## Locating the thickness of a film with (010) faces at which MgCd2Te2Se (Cm) attains a target minimum direct gap

At which thickness of a film with (010) faces does MgCd2Te2Se (Cm) attain a minimum direct gap of 2.72 eV (tolerance 0.03 eV)? This is addressed with r2SCAN calculations performed in GPAW 26.7.0. Calculations are available only at the following settings: 4.5, 6.7, 9 and 11.2 Å.

The first setting, 9 Å, yields 2.25 eV. Since the value is too low and its dependence on the setting is unknown, a second point at 4.5 Å is calculated: 2.71 eV. This agrees with the target within the tolerance. The search ends after two runs.